**Adjusting pressure to reach a chosen mean nearest-neighbour distance in PbSb2O6 (P-31m)**

The question is at which pressure the mean nearest-neighbour distance of PbSb2O6 (P-31m) comes to 2.060 Å, within 0.002 Å. The runs use PBEsol in VASP. Only the settings 0, 3, 6 and 12 GPa can be computed.

Run 1 is at 12 GPa. It gives 2.033 Å.

The value so far is too low. Since pressure usually brings the atoms closer together, the next setting is 3 GPa. It gives 2.059 Å.

This matches 2.060 Å within the tolerance. The search stops after two runs.